**Biaxial strain in the (100) plane and the volume per atom of SnPb7Se4S4 (Cmmm)**

The aim of this series of runs is to find the biaxial strain in the (100) plane at which the volume per atom of SnPb7Se4S4 (Cmmm) reaches 28.17 Å³, within 0.03 Å³. Each run is a PBE calculation in CP2K. Calculations in this data set can be run only at -1.5, -1, -0.5 and 0 %, and no intermediate settings are available.

At 0 %, the starting point, the calculation yields 28.36 Å³.

The value so far was too high, and since stretching a crystal usually gives it more volume, the search moved to -0.5 %, which gave 28.18 Å³.

With this the search was complete, since the result is within the tolerance.